### Screening sheets that contain hafnium for a chosen ionisation energy

I looked for a crystal among 8 sheets that contain hafnium whose ionisation energy is 5.65 eV to within 0.09 eV, computing one at a time with rVV10 in the unnamed code. Each candidate's band gap, from earlier calculations:

| candidate | form | band gap (eV) |
|---|---|---|
| HfSe2 | 2 layers | 0.5 |
| Hf2TiSe4S2 | 2 layers | 0.2 |
| HfIn2Se3 | 2 layers | 0.3 |
| HfTiGe2Te8 | single layer | 0.5 |
| HfW2O8 | 3 layers | 3.7 |
| ZrHf2Se4S2 | 2 layers | 0.7 |
| HfSn3S8 | single layer | 0.8 |
| Zr2Hf3SeS9 | single layer | 1.0 |

Earlier results for sheets that contain hafnium show that a larger band gap mostly goes with a higher ionisation energy, which guides the choice here.

I started with HfSn3S8. Its ionisation energy comes out as 6.94 eV. Too high. A smaller band gap should help, so Hf2TiSe4S2 (0.2 eV) comes next and yields 5.67 eV. This crystal fits, so the search stops.